### Density of states near the Fermi level of crystals that contain tungsten: search for a target value

The density of states near the Fermi level was to come to 0.265 states/eV per atom, within 0.020 states/eV per atom, for one of 10 crystals that contain tungsten. The candidates were calculated singly with PBE in ABINIT 10.8.3. The crystal structures had been relaxed with r2SCAN beforehand. Each candidate's mean atomic mass, known beforehand, is given in the table below.

| candidate | structure | mean atomic mass (u) |
|---|---|---|
| PtRhW6 | P4/mmm | 175.13 |
| WSi2C3 | P3m1 | 46.01 |
| VWSi4 | Cmmm | 57.85 |
| WN | WC type | 98.92 |
| WSiC2 | R3m | 58.99 |
| TiNbAl5W | P4/mmm | 57.44 |
| WN | wurtzite | 98.92 |
| TiWSi2 | Pmm2 | 71.97 |
| WN | rock salt | 98.92 |
| WN | zinc blende | 98.92 |

Previous results for crystals that contain tungsten indicated that the density of states near the Fermi level mostly rose with the mean atomic mass, those with a higher mean atomic mass having a higher density of states near the Fermi level. The search followed this.

The search began with VWSi4, which gave 0.324 states/eV per atom.

Too high, so the search moved to a lower mean atomic mass, choosing WSi2C3 at 46.01 u. It gave 0.258 states/eV per atom.

This one fell within the tolerance and was taken as the result of the search for 0.265 states/eV per atom.